### Finding the pressure that gives ScAgSe2 (P-3m1) the wanted mean nearest-neighbour distance

At which pressure does the mean nearest-neighbour distance of ScAgSe2 (P-3m1) reach 2.704 Å, within 0.002 Å? I answer this question with PET-OMAD-S calculations in UPET. I can only run the calculation at the following settings: 0, 1, 2 and 3 GPa.

The first run, at 0 GPa, gives 2.726 Å. My result is too high at this point. Since pressure usually brings the atoms closer together, the next setting should be 1 GPa. It gives 2.715 Å. If I draw a straight line through the last two results, it meets the target near 2.0 GPa. I run the closest available setting, 2 GPa, and obtain 2.704 Å. This is within the tolerance, so the search ends here.

Here, in the order in which I made them, are all the runs discussed so far.

| pressure (GPa) | mean nearest-neighbour distance (Å) |
|---|---|
| 0 | 2.726 |
| 1 | 2.715 |
| 2 | 2.704 |